Among 10 crystals that contain niobium, a crystal with a Young's modulus of 56.7 GPa, within 8.0 GPa, was sought. Candidates were calculated one after another using LDA in SIESTA.

For each candidate, volume per atom was available from earlier calculations and is shown here.

```
candidate                  volume per atom (Å³)
NbPbO3 (cubic perovskite)                12.972
NbC (rock salt)                          10.890
SrNb2PbO6 (Fm-3m)                        12.814
NbZn3 (Cu3Au type)                       13.900
NbAg3 (Fm-3m)                            16.392
TaNbTe8 (P422)                           28.107
NbIr (P4/mmm)                            15.282
ScNbSiGeO8 (I-4m2)                       10.577
NbW (CsCl type)                          16.218
TaNbGe2 (P4/mmm)                         17.351
```

Earlier results for crystals that contain niobium showed that those with a larger volume per atom mostly had a lower Young's modulus. This guided the choice of candidates.

The first candidate was NbAg3, with a Young's modulus of 129.1 GPa. Being too high, the value called for a crystal with a larger volume per atom. TaNbGe2, at 17.351 Å³, was chosen and gave 172.9 GPa. TaNbGe2 went against the expected trend, moving the result away from the target. Since volume per atom did not account for this alone, the search continued. To bring the value down toward the target, TaNbTe8 was taken next for its larger volume per atom of 28.107 Å³. The result was 52.7 GPa. With a result within the tolerance around the target of 56.7 GPa, this crystal was taken as the match after three runs.